We sought the share of P replaced by N at which the volume per atom of Ga4AsP3 (Pmm2) reaches 14.1 Å³, within 0.4 Å³, using PBE calculations in Quantum ESPRESSO. The accessible settings are restricted to 0, 33.3, 66.7 and 100 %.

A first calculation at 66.7 % yielded 16.5 Å³. The result exceeded the target. A second run at 33.3 % was needed to see which way to move, and it gave 18.9 Å³. The last run moved away from the target, so we went to the opposite side, at 100 %. This gave 14.1 Å³. This lies within the tolerance of the target value. No further runs are needed.

A complete record of the runs, in the order in which they were made, is given in the table below.

```
share replaced (%),volume per atom (Å³)
66.7,16.5
33.3,18.9
100,14.1
```